Calculations with PBEsol in GPAW 26.7.0 were used to find the strain along [001] under uniaxial stress at which the transverse strain of TiVCN (P4/mmm) came to -0.34 %, to within 0.04 %. Runs were available for -2, -1, +1 and +2 %, and only for these.

Starting at +1 %, the calculation returned -0.19 %.

+2 % was run next and gave -0.36 %. It lay on the side indicated by physics, since a crystal that is stretched in one direction usually shrinks across it and the value so far had been too high.

This was within the tolerance, and the search ended after two runs.

An interpolation between the runs placed exactly -0.34 % near +1.88 %.